The biaxial strain in the (10-10) plane is sought at which the volume per atom of AuPd (R-3m) comes to 16.366 Å³ (tolerance 0.010 Å³). Method: PET-MAD-S 1.6 in UPET 0.3.1. The calculations can be run at 0, +0.75, +1.5 and +2.25 % and at no other setting.

First, at 0 %, the result is 16.301 Å³. The current value is too low. As stretching a crystal usually gives it more volume, +1.5 % is the setting to try next. It gives 16.453 Å³. The last two runs, joined by a straight line, point to about +0.64 %. At +0.75 %, the closest available, the result is 16.369 Å³. This matches 16.366 Å³ within the tolerance. The search ends after three runs.